Target: a strain normal to the plane of -1.415 % (tolerance 0.300 %) for InGaZnO4 (R3m), to be reached by adjusting the biaxial strain in the (11-20) plane. Method r2SCAN, code VASP. The available settings are -3, -1.5, +1.5 and +3 %, and runs at any other setting are not possible.

At -3 %, the result is 3.474 %. The search moves to -1.5 %, because the value is too high and a crystal that is stretched in a plane usually gets thinner across it. At -1.5 % the result is 1.655 %. The last two results, joined by a straight line, reach the target at about +1.0 %. At +1.5 %, the nearest available setting, the result is -1.485 %. This is within the tolerance, and the search ends after three runs.